Among 10 crystals of space group R-3m, one with a density of 17.2 g/cm³ is wanted. Results within 0.3 g/cm³ count as a match. The density comes from PET-OMAD-S calculations in UPET, done for one candidate after another. The following table gives the mean atomic mass of each candidate, which is already known.

| candidate | mean atomic mass (u) |
|---|---|
| TaMoC2 | 75.2 |
| W3Mo | 161.9 |
| Zr2NbB6 | 37.8 |
| BaTiF6 | 37.4 |
| Zn2SeS | 60.4 |
| K4PI | 52.4 |
| ZrAl2B6 | 23.3 |
| LiLa2Ag3 | 101.4 |
| TiNb4C2N3 | 48.6 |
| NaCuCl2 | 39.4 |

Among crystals of space group R-3m, a higher mean atomic mass mostly goes with a higher density. This is known from earlier results. It helps us choose the next candidate. I started with ZrAl2B6. The calculation gives 4.2 g/cm³. The result falls short of the target. The next crystal needs a higher mean atomic mass. W3Mo fits this with 161.9 u. Its result is 17.2 g/cm³. This crystal meets the target. No further candidates need to be checked.